### Target band gap of BaSnO3 (cubic perovskite): search over biaxial strain in the (001) plane

The biaxial strain in the (001) plane at which the band gap of BaSnO3 (cubic perovskite) comes to 2.81 eV, within 0.03 eV, is sought. Calculations were performed with HSE06@PBE in GPAW. The crystal structures had been relaxed with PBEsol before these calculations. No settings other than -3, -2, -1 and 0 % were considered in the calculations.

First, a run at -2 % is performed, giving 2.99 eV.

The result lies above the target. To find the direction, a second run is performed at 0 %, which yields 2.61 eV.

A straight line through the last two runs reaches the target at about -1.1 %. The nearest available setting is -1 %, which gives 2.80 eV.

The target 2.81 eV is thereby reached within the tolerance, and no further runs were made.